At which share of Ga replaced by Al does the volume per atom of Ga2O3 (C2/m) reach 9.71 Å³, within 0.06 Å³? I ran PBEsol calculations in the unnamed plane-wave code to find out. For this check, the available settings are 0, 25, 50, 75 and 100 %, so the answer has to come from one of those.

The first calculation, at 0 %, gives 10.56 Å³.

First run: an extreme setting, and the value is too high. There is nothing further out in that direction, so the search moves the other way. 50 % gives 10.08 Å³.

A linear estimate gives about 89 %. The closest available setting is 100 %, with 9.42 Å³.

A straight line through the last two runs reaches the target at about 78 %. The nearest available setting is 75 %, which gives 9.75 Å³.

Done. At 75 % the result is 9.75 Å³, within range of 9.71 Å³, after four runs.

All runs described above are collected in the table below, in run order.

```
share replaced (%)  volume per atom (Å³)
0                                  10.56
50                                 10.08
100                                 9.42
75                                  9.75
```